### Finding the biaxial strain in the (010) plane that gives Sc3Al4GaN8 (Cm) its wanted band gap

Calculations with MS-B86bl in VASP tell us at which biaxial strain in the (010) plane the band gap of Sc3Al4GaN8 (Cm) equals 3.436 eV within 0.002 eV. We use crystal structures that HSE06 relaxed beforehand. Only the settings -2, -1, 0, +1 and +2 % are available for a run, and the search stays within them.

The search begins at 0 %, which gives 3.402 eV.

The value is too low, but one run cannot tell us the direction. So we try -2 % and obtain 3.436 eV. With this value inside the tolerance, no further run is needed.